**Searching crystals that contain palladium for a wanted Debye temperature**

The search runs over 11 crystals that contain palladium. The target Debye temperature is 386 K, within 6 K. One candidate at a time gets an EAM calculation in LAMMPS 22 Jul 2025.

The table below lists the mean nearest-neighbour distance for each candidate. These values come from earlier calculations.

| candidate | structure | mean nearest-neighbour distance (Å) |
|---|---|---|
| Ni2PdPt2 | Imm2 | 2.550 |
| Fe2CoPd | Pmmm | 2.539 |
| Co3Ni4Pd | P2/m | 2.496 |
| FeCoNiPd | Pmm2 | 2.532 |
| AgAuPd2 | Pmm2 | 2.791 |
| Ni3Pd | C2/m | 2.520 |
| Fe2PdPt5 | I4/mmm | 2.695 |
| Au3Pd5 | I4/mmm | 2.800 |
| Ta8Pd | I4/mmm | 2.839 |
| Co3Pd3PtW | P-4m2 | 2.665 |
| Fe2Ni5Pd | I4/mmm | 2.548 |

Earlier results for crystals that contain palladium show a trend. Those with a larger mean nearest-neighbour distance mostly have a lower Debye temperature. We use this to guide the choice.

First up is Ta8Pd, which gives 254 K. Below target. We go to Ni2PdPt2, with its smaller mean nearest-neighbour distance of 2.550 Å, and get 261 K. The value is below the target. Next comes a crystal with a smaller mean nearest-neighbour distance: Co3Ni4Pd, at 2.496 Å. Its result is 390 K. This is close enough to 386 K. So this crystal is the one we wanted.